### Finding a crystal with a chosen density of states near the Fermi level among crystals that contain tantalum

Calculations with r2SCAN in the unnamed code, one candidate at a time, are used to find which of 8 crystals that contain tantalum has a density of states near the Fermi level of 0.322 states/eV per atom, within 0.010 states/eV per atom. For each candidate, the volume per atom is available from earlier calculations, as listed here.

| candidate | volume per atom (Å³) |
|---|---|
| TiTaGe (I4/mmm) | 17.0 |
| Ba2TaSbO6 (P4/mmm) | 15.1 |
| TaW2MoC4 (Pmm2) | 10.6 |
| Ta3SiGe4 (P-43m) | 24.1 |
| Ta2WN3 (P-62m) | 11.2 |
| TaMoSi (P-62m) | 15.2 |
| Ta2NbW5 (I4/mmm) | 16.5 |
| TaNbW2 (Heusler) | 16.8 |

Among crystals that contain tantalum, a larger volume per atom mostly goes with a higher density of states near the Fermi level, according to earlier results. This helps us choose the next candidate. The first candidate is Ta3SiGe4, and its density of states near the Fermi level comes out as 0.686 states/eV per atom. The result is above the target. The next candidate should have a smaller volume per atom, so we take Ta2NbW5 (16.5 Å³) and obtain 0.431 states/eV per atom. Too high. We therefore choose Ba2TaSbO6, whose volume per atom is smaller (15.1 Å³), and find 0.106 states/eV per atom. Since the value is too low, we look for a larger volume per atom. TaMoSi, at 15.2 Å³, gives 0.322 states/eV per atom. The result fits the target of 0.322 states/eV per atom, so this is the crystal we wanted. In all, the search took four runs.